Wanted is the strain along [010] under uniaxial stress at which the density of AlGaIn2SbAs3 (Pmm2) comes to 4.967 g/cm³, give or take 0.005 g/cm³. The answer comes from calculations with PW91 in VASP 6.6.1. The available settings are limited to -2, -1, 0, +1 and +2 %.

A first calculation at 0 % yields 4.986 g/cm³.

So far the value is too high. It is known that stretching a crystal usually lowers its density. This points to +1 % as the next setting. The result is 4.965 g/cm³.

The result is close enough to the target. No further runs are needed.

An exact value of 4.967 g/cm³ would lie at about +0.90 %, by interpolation between the runs.